The question is which strain along [11-20] under uniaxial stress gives WSeS (P3m1) a uniaxial stress of 1.5 GPa, within 0.3 GPa. It is answered by calculations with GFN1-xTB, carried out in tblite. Calculations are available only at the following settings: -1.5, -0.75, +0.75 and +1.5 %.

The first setting tried is -0.75 %, and the value there is -1.5 GPa.

It is known that more stretching needs more tensile stress. With the current value too low, the next run therefore uses +0.75 % and returns 1.4 GPa.

As this falls within the tolerance, the search is complete.